Setting the density of Ba2HfTiO6 (P4mm) through the biaxial strain in the (001) plane

Take Ba2HfTiO6 (P4mm). We change its biaxial strain in the (001) plane until the density is 7.24 g/cm³, within 0.02 g/cm³. The calculations are PBEsol, done in VASP. Nothing between the listed points is computed. The available settings are -2.4, -1.2, 0, +1.2 and +2.4 %.

The first run is at 0 %. It gives 7.34 g/cm³.

Right now we are too high. From physics, stretching a crystal usually lowers its density. So the next run should use +2.4 %. That run gives 7.11 g/cm³.

Use the last two points for a linear estimate. That gives about +1.0 %. The available setting nearest to it is +1.2 %, with 7.23 g/cm³.

This is close enough to 7.24 g/cm³. We are done, after three runs.